**Searching crystals of three elements for a target band gap**

We look for a crystal with a band gap of 1.56 eV, give or take 0.09 eV, among 12 crystals of three elements. Each candidate is calculated in turn with G0W0@PBE in VASP. Before these calculations, the structures were relaxed with a different method, rev-vdW-DF2.

The table below lists the mean atomic mass of each candidate, which is already known.

| candidate | structure | mean atomic mass (u) |
|---|---|---|
| Ge2SeS | Pm | 64.1 |
| MoSeS | P-6m2 | 69.0 |
| W2TeSe3 | P3m1 | 122.0 |
| Sc2Ge2S5 | P-3m1 | 43.9 |
| Sc2Ge2Se5 | P-3m1 | 70.0 |
| SnPb3O4 | I4mm | 100.5 |
| GeBi4Te7 | P-3m1 | 150.1 |
| W2Te3S | P3m1 | 130.4 |
| AlBN2 | Pm | 16.5 |
| Sc2Ge2O5 | P-3m1 | 35.0 |
| Ga2Cd2O5 | P-3m1 | 49.4 |
| MgIn2H8 | P-3m1 | 23.8 |

In crystals of three elements, as earlier results show, the band gap mostly decreases as the mean atomic mass becomes higher. This served as our guide in the search.

1. We start with MoSeS, which gives 1.12 eV.
2. The last result falls short, so we go to Ga2Cd2O5, where the mean atomic mass is lower (49.4 u). The calculation gives 1.61 eV.

This crystal is the one the search was after. Finding it took two runs in total.